Task: among 12 crystals of space group Fm-3m that contain oxygen, locate one whose longitudinal speed of sound lies within 0.1 km/s of 6.2 km/s. Each candidate gets its own r2SCAN calculation in VASP. We already have the mean atomic mass of each candidate, listed here:

```
candidate  mean atomic mass (u)
BaCaSn2O6                 51.08
Sr2NbAlO6                 39.11
Ba2CoWO6                  61.34
Sr2FeBiO6                 53.61
Ba2TiNbO6                 51.14
Ba2NbAlO6                 49.05
Ca2NbAlO6                 29.60
Ba2MnMoO6                 52.15
SrNb2PbO6                 57.66
Ba2TiMoO6                 51.45
CaGe2PbO6                 48.85
Rb2TaNbO6                 54.08
```

The choice follows a trend from earlier results: in crystals of space group Fm-3m that contain oxygen, the mean atomic mass and longitudinal speed of sound mostly move in opposite directions, so a higher mean atomic mass points to a lower longitudinal speed of sound.

We begin the search at Sr2NbAlO6, which yields 7.9 km/s. Too high. We pick Sr2FeBiO6 with a higher mean atomic mass of 53.61 u and obtain 6.1 km/s. The result meets the target of 6.2 km/s, so this crystal is the answer.